Among 11 crystals that contain zinc, which one has a longitudinal speed of sound of 4.320 km/s to within 0.060 km/s? I find out by calculating candidates one by one with PET-OMAD-S+D3(BJ), in UPET 0.3.1. Earlier calculations give the following values of volume per atom for the candidates.

```
candidate   structure  volume per atom (Å³)
Zn3GaBN4           Cc                 12.04
Mg2ZnCdS4        P3m1                 21.57
Mg2ZnCdTe4       P3m1                 30.95
Zn3TeSe2       P6_3mc                 23.42
Zn6Se5S            Cm                 21.13
MgZn2CdTe4         Pm                 29.65
Mg2ZnCdSe4       P3m1                 24.83
MgZnHgS3         P3m1                 21.59
Zn5Te2Se2S        R3m                 23.11
ZnCdSe2          P3m1                 24.37
Zn5Te2Se2S       Imm2                 23.06
```

For crystals that contain zinc, earlier results show that a lower longitudinal speed of sound mostly comes with a larger volume per atom. This guides my choice among the candidates. Beginning with Zn5Te2Se2S (R3m), I get 4.201 km/s. Too low. I therefore pick MgZnHgS3, whose volume per atom is smaller at 21.59 Å³, and obtain 4.313 km/s. This crystal fits 4.320 km/s, and it ends the search after two runs.